Which of 9 films that contain bromine has an ionisation energy of 6.3 eV, within 0.1 eV? To answer this, the candidates are calculated one at a time with PBE0@PBE in GPAW 26.7.0. All structures had first been relaxed with PBE.

The table below lists the band gap of each candidate. These values come from earlier calculations.

```
candidate        crystal structure                     film  band gap (eV)
CsGeBr3(11-20)                 R3m                   16.0 Å          3.456
Mg2PBr(11-20)                  R3m                   12.7 Å          2.394
TlBr(001)                rock salt                    6.8 Å          4.604
K3BrCl2(001)                  Immm                    6.9 Å          5.872
Li2AgBr3(010)                 C2/m                   18.0 Å          4.557
BaBrCl(100)                 P4/nmm                    4.9 Å          7.124
SrCa2Br2F4(110)                  –  10 Å, Br at the surface          6.213
Rb2BrCl(110)                P4/mmm                   14.5 Å          5.787
Ca2BrF3(010)                     –   8 Å, Br at the surface          4.654
```

Among films that contain bromine, the band gap and the ionisation energy mostly rise together. So a larger band gap points to a higher ionisation energy. This guides the next choice.

The search starts with K3BrCl2(001). It gives 6.9 eV. The value is too high. So the search moves to a smaller band gap. The next candidate is Ca2BrF3(010) (4.654 eV), which gives 7.2 eV. Against the rule of thumb, Ca2BrF3(010) moved the result away from the target. So the band gap is only a rough guide. The search goes on. To lower the result, we selected a crystal with a smaller band gap: CsGeBr3(11-20), at 3.456 eV. Its calculation yields 6.4 eV. The value is close enough to 6.3 eV. This crystal is therefore the answer.